## Pressure and the lattice parameter c of Zn2Cd3Sn3O8 (P4mm)

At which pressure does the lattice parameter c of Zn2Cd3Sn3O8 (P4mm) reach 14.3923 Å, within 0.0300 Å? We answer this with vdW-DF-cx calculations in SIESTA 5.4.2. Only the settings 0, 1, 2 and 3 GPa are available for runs.

The search begins at 0 GPa, with a result of 15.1744 Å. The value so far is too high. Since pressure usually shortens the lattice parameters, the next setting is 1 GPa, which gives 14.7892 Å. The last two runs, joined by a straight line, point to about 2.0 GPa. The closest setting we can use is 2 GPa, giving 14.4715 Å. Still short of the target, so we continue in the same direction to 3 GPa and get 14.3085 Å. The search ends without a match. The target of 14.3923 Å falls between the results of the neighbouring settings 2 GPa and 3 GPa, and both miss it by more than the tolerance. 2 GPa comes closest, at 14.4715 Å. Linear interpolation puts the target near 2.5 GPa.